Notes on share of Rb replaced by Cs and the target longitudinal speed of sound of RbCl (rock salt)

The longitudinal speed of sound of RbCl (rock salt) should come to 2.65 km/s (tolerance 0.02 km/s). The share of Rb replaced by Cs is varied, and each setting is calculated with PBEsol in VASP. We can set up runs at 0, 25, 50, 75 and 100 % and at no other setting.

Beginning with 25 %, the value comes out at 2.97 km/s. Too high so far, and one run does not show which way to go. A second run at 0 % gives 3.12 km/s. A straight line through the last two runs reaches the target at about 78 %. The nearest available setting is 75 %, which gives 2.74 km/s. The last two runs, joined by a straight line, put the target near 93 %. Next is 100 %, the nearest available, with 2.66 km/s. That is within the tolerance of the target, so the search stops here.